### Screening crystals that contain tungsten by formation energy

This search runs through 17 crystals that contain tungsten one by one. It stops at a formation energy of -0.499 eV/atom, within 0.040 eV/atom. All calculations use rev-vdW-DF2 in VASP. Earlier calculations give the mean nearest-neighbour distance of each candidate:

| candidate | mean nearest-neighbour distance (Å) |
|---|---|
| TaW3S8 (Pmm2) | 2.4242 |
| W2Te3S (Pm) | 2.6203 |
| WMo3Te6Se2 (Pmm2) | 2.6681 |
| W2TeSe3 (P-3m1) | 2.5815 |
| WMo2Te6 (P3m1) | 2.7332 |
| WMoTe4 (Pmmn) | 2.7327 |
| WMo2SnTe8 (P3m1) | 2.8369 |
| TaW3SeS7 (P3m1) | 2.4420 |
| Re3WTe5Se3 (P3m1) | 2.6399 |
| WSnS4 (P2/m) | 2.4457 |
| PtWTe2S2 (P3m1) | 2.5788 |
| NbW (CsCl type) | 2.7910 |
| HgWSeO6 (P-42_1m) | 1.8406 |
| TiWCN (R3m) | 2.1272 |
| ZrWSe4 (P2/m) | 2.5982 |
| W2P3 (P-6m2) | 2.3360 |
| TaW3Te2Se6 (P-6m2) | 2.5951 |

Among crystals that contain tungsten, a larger mean nearest-neighbour distance mostly goes with a higher formation energy. Earlier results show this. The choice of candidate follows it.

Candidate one is WMo3Te6Se2. Result: -0.299 eV/atom.

The result exceeds the target. So the search moves to a smaller mean nearest-neighbour distance, picking PtWTe2S2 (2.5788 Å). The result is -0.309 eV/atom.

Too high. WSnS4, with a smaller mean nearest-neighbour distance of 2.4457 Å, comes next. It yields -0.538 eV/atom.

The result matches -0.499 eV/atom. This crystal is the answer.